Calculations with PET-OMat-S+D3(BJ), run in UPET, are used to find the biaxial strain in the (0001) plane that gives CaSb2O6 (P-31m) a mean nearest-neighbour distance of 2.042 Å within 0.002 Å. The available settings are limited to -4.5, -3, -1.5 and 0 %, and no runs can be made at other values.

At 0 %, the first calculation yields 2.055 Å.

As stretching a crystal usually moves its atoms apart, and the present result is too high, the setting −3 % lies on the appropriate side. Its run gives 2.033 Å.

By a linear estimate from the last two runs, the target lies near −1.8 %. The closest available setting, −1.5 %, gives 2.043 Å.

The result lies within the tolerance of the target value, so the search is complete after three runs.